# Crystals that contain indium: selection by band gap

Among 13 crystals that contain indium, a crystal with a band gap of 1.062 eV, to within 0.050 eV, was sought. Candidates were calculated one after another with MS2, using GPAW 26.7.0. The crystal structures had been relaxed beforehand with r2SCAN.

The mean atomic mass of each candidate was already known and is listed in the following table.

| candidate | mean atomic mass (u) |
|---|---|
| AlInAsP (P3m1) | 62 |
| AlIn2BN4 (Pm) | 40 |
| Ga2InSbP2 (Imm2) | 73 |
| In4AsP3 (Pm) | 78 |
| KInP2S7 (C2) | 40 |
| InN (rock salt) | 64 |
| CaIn3 (Cu3Au type) | 96 |
| GaInSb2 (C222) | 107 |
| AlGaIn2As2P2 (Cmm2) | 67 |
| InAgSe2 (I-42d) | 95 |
| Ga2In2Sb3P (Amm2) | 96 |
| NaIn2AgSe4 (I-4) | 85 |
| AlGaIn2AsN3 (P3m1) | 55 |

Earlier work on crystals that contain indium had shown a general tendency for a higher mean atomic mass to accompany a smaller band gap, and the search followed this tendency.

The search began with NaIn2AgSe4, which gave a band gap of 1.001 eV. To raise the result, a candidate with a lower mean atomic mass was selected, namely In4AsP3 (78 u). It gave 0.737 eV. The result for In4AsP3 moved away from the target, contrary to the rule of thumb, which showed that the mean atomic mass was not the only factor. As the value fell short of the target, the next candidate was AlGaIn2As2P2, whose mean atomic mass was lower at 67 u. The result was 1.094 eV. This crystal matched the target of 1.062 eV, and the search ended after three runs.